This search covers 9 crystals of space group P4/nmm. The aim is an effective electron mass of 0.47 mₑ, with a tolerance of 0.01 mₑ, and the effective electron mass is computed with GLLB-SC in GPAW for one candidate at a time. We did not relax the structures with the same method. They had been relaxed with r2SCAN before these calculations. The table below lists the band gap of each candidate, taken from earlier calculations.

| candidate | band gap (eV) |
|---|---|
| PbClF | 5.90 |
| CaCdPF | 2.50 |
| ZrSO | 1.84 |
| CaHgF4 | 4.57 |
| BaClF | 9.51 |
| BaIF | 6.78 |
| BaHI | 5.06 |
| SrClF | 10.09 |
| GeClF | 4.26 |

Within crystals of space group P4/nmm, earlier results link a larger band gap to a larger effective electron mass in most cases. This relation shapes the choice of candidates.

Our first calculation was for SrClF. Its effective electron mass is 0.58 mₑ. That is too high, so the next candidate should have a smaller band gap. We chose BaIF, whose band gap is 6.78 eV, and it gives 0.47 mₑ. This crystal meets the target within the tolerance, so no further candidates were needed after two runs.